Using PBEsol in VASP 6.6.1, the Debye temperature of 10 crystals of space group Cm that contain oxygen is calculated one candidate at a time until one lies within 10 K of 214 K.

The table below lists the volume per atom of each candidate from earlier calculations.

```
candidate  volume per atom (Å³)
CsPTeH2O3                  18.9
Cs2IBrO6                   19.6
KLaC2O6                    13.4
K2IBrO6                    16.9
RbPTeH2O3                  17.3
Lu2NbAlO7                  14.1
NbAl2SbO8                  11.8
NaPTeH2O3                  15.0
Mg2SiSnO6                  11.6
Rb2IBrO6                   17.8
```

For crystals of space group Cm that contain oxygen, earlier results indicate that the Debye temperature is mostly lower where the volume per atom is larger. The choice of candidates follows this. We start with KLaC2O6, which gives 324 K. Being above the target, this calls for a larger volume per atom. NaPTeH2O3, at 15.0 Å³, gives 260 K. From a straight line through the two latest results, the target corresponds to a volume per atom of roughly 16.1 Å³. Among the remaining crystals, K2IBrO6 (16.9 Å³) is closest. Its result is 264 K. Contrary to the rule of thumb, K2IBrO6 lies further from the target. The volume per atom alone does not decide the result, and the search goes on. Being above the target, this calls for a larger volume per atom. Rb2IBrO6, at 17.8 Å³, gives 237 K. A linear estimate from the last two results places the target near a volume per atom of 18.6 Å³. The closest remaining candidate is CsPTeH2O3, at 18.9 Å³, with 215 K. This crystal satisfies the tolerance and is the one looked for, and the search concludes after five runs.